### Picking, from crystals of space group P3m1, a crystal with a chosen elastic constant C33

Among 13 crystals of space group P3m1, we search for one with an elastic constant C33 of 174.19 GPa within 5.00 GPa, calculating each candidate separately with LDA in VASP. The mean nearest-neighbour distance of each candidate is known from earlier calculations and is listed in the table below.

```
candidate	mean nearest-neighbour distance (Å)
Al3SbP2	2.401
Al2BiAs	2.541
Ga3As2N	2.183
SnSeS	2.619
B6Sb5P	2.169
Zn2CdO3	1.971
Al2InP3	2.377
GaBSbP	2.135
Al2GaSbAs2	2.472
In2AsP	2.558
Ga2AsP	2.370
Ga3AsP2	2.349
Al6SbAs5	2.458
```

Among crystals of space group P3m1, earlier results show that the elastic constant C33 is mostly lower where the mean nearest-neighbour distance is larger. This rule guides the search.

Starting with GaBSbP, the calculation gives an elastic constant C33 of 247.21 GPa. To bring the value down, Ga3AsP2 is calculated (mean nearest-neighbour distance 2.349 Å, larger): 174.21 GPa. This is the crystal we were looking for, so the search ends.